The minimum direct gap of In2Se3 (P6_1) is to be brought to 1.044 eV, within 0.007 eV, by choice of the pressure. Runs at several settings are calculated with PBE in PySCF. All structures had been relaxed beforehand, with LDA. No settings other than 0, 0.5, 1, 1.5 and 2 GPa are accessible for the runs.

A starting run at 0 GPa yields 1.068 eV. Too high a value was returned by the first run, made at an extreme setting. This left settings on a single side, of which 1 GPa was taken next. It gave 1.005 eV.

The last two runs are joined by a straight line, which meets the target at about 0.38 GPa. The nearest setting, 0.5 GPa, gives 1.042 eV. The result lies close enough to the target, and no further runs are needed. In total, three runs were made.